At what share of Al replaced by In does the linear thermal expansion coefficient at 300 K of ScAl3 (Cu3Au type) reach 17.4 ×10⁻⁶/K, to within 0.3 ×10⁻⁶/K? We answer this with calculations using PBEsol in VASP. Only the settings 0, 33.3, 66.7, 83.3 and 100 % are open to calculation, and no values in between can be tried.

Starting at 83.3 %, we find 18.2 ×10⁻⁶/K. This is too high, and a single run does not tell us which way to go. A second run at 33.3 % gives 14.5 ×10⁻⁶/K. A linear estimate from the last two runs puts the target near 72 %. The nearest setting we can use is 66.7 %, and it gives 17.2 ×10⁻⁶/K. This is within the tolerance, and the search ends here after three runs.